**Matching a required maximum zone-centre phonon frequency without LO shift within crystals of space group P-6m2 that contain sulfur**

The search covers 11 crystals of space group P-6m2 that contain sulfur and seeks a maximum zone-centre phonon frequency without LO shift of 447 cm⁻¹, within 7 cm⁻¹. The maximum zone-centre phonon frequency without LO shift of each candidate is calculated separately with LDA in SIESTA 5.4.2. The table below lists the volume per atom of every candidate, taken from earlier calculations.

```
candidate,volume per atom (Å³)
NbSbS4,19.50
TaWS4,17.58
Al2SeS,22.65
ZnHgS2,21.58
ZnPbS2,25.18
HfMoS4,18.40
NbMoS4,17.44
ZrWS4,18.64
ReSeS,17.64
TiMoS4,17.15
WMoS4,16.86
```

Among crystals of space group P-6m2 that contain sulfur, a larger volume per atom mostly goes with a smaller value of maximum zone-centre phonon frequency without LO shift, according to earlier results. The search makes use of this.

1. The calculation for ZnPbS2, taken first, yields 296 cm⁻¹.
2. Too low a value calls for a smaller volume per atom, so ZrWS4 (18.64 Å³) follows. It gives 418 cm⁻¹.
3. A straight line through the previous two results reaches the target at a volume per atom of about 17.09 Å³. Calculating TiMoS4, the closest remaining candidate at 17.15 Å³, gives 445 cm⁻¹.

With this result the search for a crystal matching 447 cm⁻¹ is complete.